**Finding the strain along [100] under uniaxial stress that gives BaZnSO (Cmcm) a desired mean nearest-neighbour distance**

For BaZnSO (Cmcm), the strain along [100] under uniaxial stress is sought at which its mean nearest-neighbour distance comes to 2.278 Å, within 0.001 Å, by means of r2SCAN calculations performed with VASP 6.6.1. Calculations are available only at -3, -2, -1 and 0 %, so the answer can be given only in terms of these settings.

Starting at -1 %, the first run returns 2.284 Å. The value obtained so far is too high, and since stretching a crystal usually moves its atoms apart, the next run was placed at -2 %, which gave 2.281 Å. A linear estimate based on the last two runs puts the target near -3.0 %. Since the closest setting available is -3 %, the run is made there, with a result of 2.278 Å. This falls within the tolerance around the target of 2.278 Å, so the search closes after three runs.